# Finding the biaxial strain in the (0001) plane at which NiPdO2 (R-3m) reaches a given Fermi velocity

We seek the biaxial strain in the (0001) plane at which NiPdO2 (R-3m) has a Fermi velocity of 3.189 ×10⁵ m/s, to within 0.004 ×10⁵ m/s. The Fermi velocity is calculated with LDA using VASP 6.6.1. Consider only -1, -0.5, 0, +0.5 and +1 %, since runs at any other setting are not possible here.

We begin at 0 % and obtain 3.156 ×10⁵ m/s. This is too low. One run does not show which direction raises the value, so a second run is made at -1 %. It gives 3.197 ×10⁵ m/s. The results at -1 % and 0 % bracket the target. A run at -0.5 % follows and gives 3.177 ×10⁵ m/s. The search ends without a setting that meets the target 3.189 ×10⁵ m/s. The results for the neighbouring settings -1 % and -0.5 % bracket it, yet both lie outside the tolerance. Setting -1 % comes closest, with 3.197 ×10⁵ m/s. By linear interpolation, the target would be reached at about -0.80 %.

The runs described above are listed below in the order in which they were made.

```
strain (%)	mean Fermi velocity (×10⁵ m/s)
0	3.156
-1	3.197
-0.5	3.177
```